Matching a target maximum zone-centre phonon frequency without LO shift within crystals of three elements

We search 10 crystals of three elements for a maximum zone-centre phonon frequency without LO shift of 618.7 cm⁻¹, within 20.0 cm⁻¹, with one SevenNet-0 calculation in SevenNet per candidate. The mean nearest-neighbour distance of each candidate, known from earlier calculations, is listed below.

```
candidate  structure  mean nearest-neighbour distance (Å)
MnFe3Co2       P-3m1                                2.377
Co3IrSi4          R3                                2.335
GaSbN2          R-3m                                2.254
TiAlO3           R32                                1.949
AgAu2Bi        F-43m                                3.015
Sc6BN7          C2/m                                2.066
Pt8Bi2Te      P4/mmm                                2.814
HfNiGe2       Pmn2_1                                2.494
Ba2MgS3          P-6                                2.621
FeNiF4          Cmmm                                2.019
```

The choice uses the trend found earlier for crystals of three elements: a larger mean nearest-neighbour distance mostly comes with a lower maximum zone-centre phonon frequency without LO shift.

The search begins with FeNiF4, with a maximum zone-centre phonon frequency without LO shift of 488.4 cm⁻¹. Too low. The next candidate has a smaller mean nearest-neighbour distance: TiAlO3, at 1.949 Å, gives 615.3 cm⁻¹. The search therefore ends here, with this crystal as the one sought.